Calculations with PET-MAD-S 1.6 in UPET were used to determine at which biaxial strain in the (110) plane the maximum zone-centre phonon frequency without LO shift of SiGe2 (I-4m2) comes to 403.6 cm⁻¹, within 1.0 cm⁻¹. Runs are available at -2, -1, 0, +1 and +2 % and at no other settings, which means the setting in question can only be one of these.

The first run, at 0 %, gives 398.4 cm⁻¹. Since the value is too low and one run cannot indicate the direction, a second calculation is carried out at −2 %, with a result of 409.9 cm⁻¹. Drawing a straight line through the two most recent points puts the target at roughly −0.9 %, and the run at −1 %, the nearest available setting, yields 402.9 cm⁻¹. The result is within the tolerance of the target, which concludes the search.